# Crystals of space group P4/mmm: a search by transverse speed of sound

The question is which of 13 crystals of space group P4/mmm has a transverse speed of sound of 2.90 km/s, to within 0.06 km/s. To answer it, we calculate the transverse speed of sound candidate by candidate, using CHGNet 0.3.0 in the chgnet package.

From earlier calculations we already know the mean nearest-neighbour distance of each candidate. Here they are:

| candidate | mean nearest-neighbour distance (Å) |
|---|---|
| Sr3HfNb2O9 | 2.208 |
| WMoO6 | 1.925 |
| Sr2TiMnO6 | 2.100 |
| CdCoO2 | 2.271 |
| NbPbNO2 | 2.218 |
| Ba2NbBiO6 | 2.281 |
| CuAu | 2.711 |
| BaCoCO2 | 2.138 |
| NiSi | 2.460 |
| CaCoCO2 | 2.002 |
| La2TiFeO6 | 2.127 |
| SrCoCO2 | 2.046 |
| Sr2MnSnO6 | 2.119 |

To choose well, we use what earlier results show for crystals of space group P4/mmm, namely that a larger mean nearest-neighbour distance mostly comes with a lower transverse speed of sound.

The first candidate is La2TiFeO6, which gives 3.03 km/s.

Since the result is too high, the next candidate should have a larger mean nearest-neighbour distance. We take BaCoCO2 (2.138 Å) and get 3.06 km/s.

BaCoCO2 moved us away from the target, which the rule of thumb did not predict. This shows that the mean nearest-neighbour distance is only part of the story. We continue the search. To bring the value down, we go to a crystal with a larger mean nearest-neighbour distance: NbPbNO2, at 2.218 Å. This gives 2.67 km/s.

If we draw a straight line through the last two results, the target falls at a mean nearest-neighbour distance of about 2.171 Å. The closest remaining candidate is Sr3HfNb2O9 (2.208 Å), which gives 2.93 km/s.

We have found our crystal, so the search is finished.